**A crystal with a chosen ionisation energy, picked from films that contain oxygen**

This entry searches 12 films that contain oxygen for one with an ionisation energy of 2.404 eV, within 0.100 eV. Candidates are calculated one by one with PBE+D3 in SIESTA. Geometries were not relaxed here. They were taken from a relaxation with PBEsol. Earlier calculations give the band gap of each candidate:

| candidate | crystal structure | film | band gap (eV) |
|---|---|---|---|
| SbPO4(010) | P2_1/m | 7.3 Å | 3.9 |
| NaAgO(110) | I4/mmm | 19.9 Å | 1.4 |
| Sr2Ca2Bi2O(100) | Imm2 | 9.6 Å | 0.5 |
| MgZnO2(110) | P4/mmm | 8.5 Å | 1.5 |
| Mg4CdO5(010) | Immm | 4.4 Å | 2.3 |
| LaAlO3(11-20) | R-3c | 5.4 Å | 3.8 |
| MgSiO3(001) | C2/c | 9.8 Å | 3.1 |
| SiO2(110) | rutile | 5.9 Å | 4.0 |
| Li2ZnGeO4(010) | C2/m | 7.3 Å | 2.4 |
| Al2O3(100) | C2/m | 11.5 Å | 4.4 |
| LuPO4(110) | I4_1/amd | 4.8 Å | 4.4 |
| MgO(001) | rock salt | 12.6 Å | 4.0 |

Among films that contain oxygen, those with a larger band gap mostly have a higher ionisation energy. The search uses this. The first candidate is MgZnO2(110). Its ionisation energy is 4.481 eV. That is too high. So the next candidate has a smaller band gap: Sr2Ca2Bi2O(100), with 0.5 eV. It gives 2.379 eV. This is the crystal searched for. The search ends.